# Finding the pressure that gives Cs2NaLaCl6 (P4/mmm) a chosen change in volume per atom

This section searches for the pressure that gives Cs2NaLaCl6 (P4/mmm) a change in volume per atom of -14.232 %, within 0.700 %, using MACE-MPA-0 in MACE. Calculations are available only at the following settings: 2, 4, 6 and 8 GPa.

The first run, at 6 GPa, gives -18.751 %. This is below the target, and one run does not show which way to go, so a second run is made at 2 GPa. It gives -8.858 %. From a straight line through the last two points, the target should lie near 4.2 GPa. The nearest setting we can use is 4 GPa, and it gives -14.515 %. With that, the target is reached within the tolerance and the workflow stops.